The biaxial strain in the (111) plane at which NaI (rock salt) reaches a target volume per atom

We search for the biaxial strain in the (111) plane that sets the volume per atom of NaI (rock salt) to 33.005 Å³ within 0.030 Å³. Each run uses PBEsol in Quantum ESPRESSO. Calculations are available only at -1, -0.5, 0, +0.5 and +1 %.

At 0 %, the first calculation yields 32.909 Å³. The result to date is too low. The next step follows from the fact that stretching a crystal usually gives it more volume. Setting +0.5 % gives 33.079 Å³. The target of 33.005 Å³ lies between the results for 0 % and +0.5 %. These are neighbouring settings. Neither result lies within the tolerance. The closest is +0.5 %, with 33.079 Å³. Linear interpolation reaches the target at about +0.28 %.